## Finding a crystal with a chosen formation energy among crystals of space group I-42m that contain tellurium

Among 9 crystals of space group I-42m that contain tellurium, we seek one whose formation energy equals −0.068 eV/atom within 0.010 eV/atom, evaluating the candidates one after another with PET-OMat-S in UPET.

Values of the mean nearest-neighbour distance from earlier calculations are available for all candidates and appear in the table that follows.

```
candidate   mean nearest-neighbour distance (Å)
CoCu2GeTe4                                 2.55
GaAgHg2Te4                                 2.75
CdCu2SnTe4                                 2.67
CdCu2PbTe4                                 2.68
CdCu2GeTe4                                 2.64
Cu3SbTe4                                   2.61
NaGa2CuTe4                                 2.68
CdCu2SiTe4                                 2.62
Mg2AlCuTe4                                 2.68
```

Among crystals of space group I-42m that contain tellurium, a larger mean nearest-neighbour distance has mostly gone with a lower formation energy in earlier results, which helped direct the search.

The first candidate is CdCu2SiTe4, whose formation energy comes out as −0.183 eV/atom. With the result too low, the search moves to Cu3SbTe4, whose mean nearest-neighbour distance of 2.61 Å is smaller, and obtains −0.072 eV/atom. This crystal therefore meets the target of −0.068 eV/atom, which completes the search after two runs.